The question here is which of 12 crystals of space group R-3m has an elastic constant C13 of 107.18 GPa, within 4.00 GPa. The elastic constant C13 is calculated for one candidate at a time with MACE-MPA-0 in MACE. For each candidate, the volume per atom is known from previous calculations. The values are as follows.

| candidate | volume per atom (Å³) |
|---|---|
| Rb5AuSb2 | 41.468 |
| In4AuPt | 23.686 |
| MnCoS2 | 14.849 |
| FePd4 | 14.944 |
| CoNi4Si10 | 13.339 |
| ZnPb3Se4 | 27.015 |
| Ni3PtSi8 | 14.228 |
| Ni3IrSi8 | 14.011 |
| NiRuGe4 | 16.571 |
| MgZn4O5 | 10.079 |
| KBiO2 | 18.219 |
| Mn2GaTlNi4 | 13.473 |

Among crystals of space group R-3m, earlier results show that those with a larger volume per atom mostly have a lower elastic constant C13. This guides the choice of the next candidate. The first calculation, for KBiO2, yields 37.99 GPa. Since the result lies below the target, a crystal with a smaller volume per atom is taken next: CoNi4Si10, at 13.339 Å³, which gives 127.88 GPa. The linear estimate from the last two results is a volume per atom of about 14.463 Å³. Among those left, Ni3PtSi8 lies closest (14.228 Å³) and gives 131.02 GPa. Contrary to the rule of thumb, Ni3PtSi8 lands further from the target, so the volume per atom cannot be the only factor. The search goes on. With the last result too high, NiRuGe4 is chosen next for its larger volume per atom of 16.571 Å³. Its calculation gives 105.45 GPa. This crystal is therefore the one the search was looking for, and the search ends after four runs.